The search covers 8 crystals of four elements. The goal is a mean nearest-neighbour distance of 2.2547 Å, within 0.0100 Å. One by one, candidates get a MACE-MPA-0 calculation in MACE.

For each candidate, the table shows its known mean atomic mass.

| candidate | structure | mean atomic mass (u) |
|---|---|---|
| LaNiBP | P4/nmm | 59.85 |
| NaLaSn2O6 | Pmm2 | 49.53 |
| Ca2NbBiO6 | P4/mmm | 47.80 |
| NiPd2MoGe2 | P-4m2 | 85.46 |
| ZrHf2GeO8 | R3m | 54.07 |
| ZnCd4Se2S3 | R3m | 76.91 |
| Sr2CdOsO6 | Fm-3m | 57.39 |
| ZnCdCu2O4 | P4/mmm | 46.11 |

Among crystals of four elements, a higher mean atomic mass mostly goes with a larger mean nearest-neighbour distance, according to earlier results. The search uses this to pick the next candidate.

The search begins with Sr2CdOsO6. The calculation gives 2.1627 Å. That falls short. Next is LaNiBP, whose mean atomic mass is higher at 59.85 u. The calculation yields 2.2517 Å. So the search has found its crystal. It took two runs.